# Volume per atom of InSb (zinc blende) as a function of strain along [110] under uniaxial stress

Search over strain along [110] under uniaxial stress for InSb (zinc blende). Target volume per atom: 34.39 Å³ ± 0.03 Å³. Method PBEsol, program GPAW. Only 0, +1.2, +2.4 and +3.6 % are open for calculation.

Run 1: +2.4 %, result 34.62 Å³. Current result: too high. Because stretching a crystal usually gives it more volume, 0 % is the setting to try next. The run gives 34.28 Å³. Drawing a line through the last two results gives about +0.8 %. At +1.2 % the result is 34.45 Å³. The target of 34.39 Å³ is bracketed by the neighbouring settings 0 % and +1.2 %, yet both results miss the tolerance. The nearer one is +1.2 %, giving 34.45 Å³. A straight line between them reaches 34.39 Å³ at about +0.8 %. No available setting meets the target.